## The maximum zone-centre phonon frequency without LO shift of crystals of space group P3m1: locating a match

The task: find, among 13 crystals of space group P3m1, a crystal whose maximum zone-centre phonon frequency without LO shift equals 211.3 cm⁻¹ to within 20.0 cm⁻¹. optB88-vdW calculations in CP2K 2026.2 handle one candidate at a time.

Earlier calculations supply the volume per atom for all candidates. We list them in the table below.

\begin{tabular}{lr}
\hline
candidate & volume per atom (Å³) \\
\hline
NbWSeS3 & 19.730 \\
AlGaBi2 & 33.708 \\
ZrHfCN & 12.304 \\
HfSiC2 & 13.114 \\
Ga2PN & 16.332 \\
ZrSeS & 24.452 \\
Pt2TeSe2S & 22.409 \\
ZnCdAsCl & 27.257 \\
W2Te3Se & 25.638 \\
Al2PN & 15.262 \\
In2PN & 21.254 \\
WTeS & 22.431 \\
GeTeSe & 26.041 \\
\hline
\end{tabular}

To choose candidates, we use a trend from earlier results: among crystals of space group P3m1, a larger volume per atom mostly comes with a lower maximum zone-centre phonon frequency without LO shift. First we compute WTeS and find a maximum zone-centre phonon frequency without LO shift of 329.8 cm⁻¹. We need a larger volume per atom and take GeTeSe, with 26.041 Å³. It returns 163.0 cm⁻¹. Fitting a straight line to the last two results places the target at a volume per atom of about 24.996 Å³. ZrSeS, at 24.452 Å³, is the closest of those left, and its result is 306.9 cm⁻¹. A linear estimate from the last two results suggests a volume per atom of roughly 25.508 Å³. The closest remaining candidate is W2Te3Se (25.638 Å³), which yields 260.1 cm⁻¹. We now compare the remaining candidates with the range that the search rule and the results define: a volume per atom between 25.638 Å³ and 26.041 Å³. None of them lies inside it, and the search closes here. The nearest value so far is 163.0 cm⁻¹, for GeTeSe.